Among 12 crystals of space group Pmmn, we searched for one with a longitudinal speed of sound of 4.48 km/s, within 0.10 km/s, calculating the longitudinal speed of sound with PET-OMat-S in UPET for one candidate at a time. Earlier calculations had provided the volume per atom for every candidate, as summarised in the following table.

```json
[
  {"candidate": "Cu3Bi", "volume per atom (Å³)": 16.4},
  {"candidate": "TiNiSi2", "volume per atom (Å³)": 13.6},
  {"candidate": "NiIr", "volume per atom (Å³)": 12.8},
  {"candidate": "Cu3Pb", "volume per atom (Å³)": 16.1},
  {"candidate": "CoCu2Sn", "volume per atom (Å³)": 13.7},
  {"candidate": "Cu3Ag", "volume per atom (Å³)": 13.3},
  {"candidate": "NiPd", "volume per atom (Å³)": 13.2},
  {"candidate": "ZrHfN2", "volume per atom (Å³)": 11.9},
  {"candidate": "VNi3", "volume per atom (Å³)": 11.2},
  {"candidate": "InAs", "volume per atom (Å³)": 23.4},
  {"candidate": "NiCu2Sn", "volume per atom (Å³)": 13.8},
  {"candidate": "VNi4Mo", "volume per atom (Å³)": 11.8}
]
```

Previous results on crystals of space group Pmmn showed the volume per atom and the longitudinal speed of sound mostly moving in opposite directions, those with a larger volume per atom having a lower longitudinal speed of sound. This guided the search.

1. The first candidate was NiPd, with a calculated longitudinal speed of sound of 4.92 km/s.
2. The value lay above the target, and the search moved to a larger volume per atom. The candidate NiCu2Sn, with a volume per atom of 13.8 Å³, gave 4.43 km/s.

The search among crystals ended here, as this candidate matched the target within the tolerance.